## Selection of a crystal by density of states near the Fermi level from crystals that contain vanadium

The task was to identify which of 9 crystals that contain vanadium has a density of states near the Fermi level of 0.312 states/eV per atom within 0.020 states/eV per atom. The density of states near the Fermi level was computed successively for individual candidates with AM05 in VASP 6.6.1. The structures entering these calculations had been optimized with PBEsol.

The mean atomic mass of each candidate is already known and is listed below.

```
candidate  structure  mean atomic mass (u)
VBO3            R-3c                  21.9
VC         rock salt                  31.5
V2O5          I4/mmm                  26.0
NbVSiC           R3m                  46.0
TaV2MoSi4       Pmm2                  61.4
VCrN2           I4mm                  32.7
Ti2VMn4W        R-3m                  68.8
VWO5            I4mm                  45.0
V4Zn5         I4/mmm                  59.0
```

Earlier results establish a tendency within crystals that contain vanadium: those with a higher mean atomic mass mostly have a higher density of states near the Fermi level. The candidates were chosen with this in mind.

The first candidate, V4Zn5, gives a density of states near the Fermi level of 0.693 states/eV per atom. As the result exceeds the target, we turned to a crystal with a lower mean atomic mass, namely V2O5 (26.0 u), which yields 0.302 states/eV per atom. With the tolerance met, this crystal is identified as the one sought.